Search over 11 crystals that contain carbon for a Fermi velocity of 6.931 ×10⁵ m/s, within 0.200 ×10⁵ m/s. Method: RPBE. Program: VASP. One candidate per run. The calculations use structures relaxed beforehand with PBEsol.

Known mean atomic mass for each candidate:

| candidate | structure | mean atomic mass (u) |
|---|---|---|
| V2C | CdI2 type | 38 |
| W2C | CdI2 type | 127 |
| TiWC2 | R-3m | 64 |
| ScTiC2 | R-3m | 29 |
| ZrTaC2 | R-3m | 74 |
| Nb2C | CdI2 type | 66 |
| TiWC2 | P-6m2 | 64 |
| TiTaC2 | R-3m | 63 |
| HfTaC2 | R-3m | 96 |
| TaNbCN | R3m | 75 |
| Ti2CN | R-3m | 30 |

The choice follows a trend seen in earlier results for crystals that contain carbon. There, a higher mean atomic mass mostly means a higher Fermi velocity.

V2C is calculated first. It gives 2.092 ×10⁵ m/s.

This is too low. The next candidate is W2C, whose mean atomic mass is higher, at 127 u. It gives 6.871 ×10⁵ m/s.

This is the one that was looked for, with the target of 6.931 ×10⁵ m/s met.